**Minimum direct gap of ZrHfO4 (Pc) tuned by pressure**

The question was at which pressure the minimum direct gap of ZrHfO4 (Pc) came to 5.912 eV, within 0.030 eV. This was answered by HSE06@PBE calculations in GPAW. Structures used here came from an earlier relaxation with r2SCAN. We could run the calculations at 0, 4, 8, 12 and 16 GPa, and at no other settings.

A first calculation at 0 GPa gave 5.789 eV.

The result of the first run, made at an end of the range of settings, was too low. That left only the settings on one side. 8 GPa was tried next and gave 6.157 eV.

The last two results, joined by a straight line, put the target near 2.7 GPa. The next run was at 4 GPa, the closest available, and gave 5.906 eV.

That met the target within the tolerance. The search was closed after three runs.